At which biaxial strain in the (001) plane does the density of CoNi3Si2Ge2 (Pm) come to 7.013 g/cm³, within 0.010 g/cm³? Calculations with PET-MAD-S 1.6 in UPET answer the question. A run is possible at 0, +1.5, +3 and +4.5 %, and at no setting in between or beyond.

The first run, at 0 %, gives 7.267 g/cm³. The value so far is too high. Since stretching a crystal usually lowers its density, the search moves to +3 %, which gives 7.083 g/cm³.

A straight line through the two latest runs hits the target at roughly +4.1 %. At +4.5 %, the nearest available setting, the result is 7.010 g/cm³. This lies within the tolerance, so the search stops.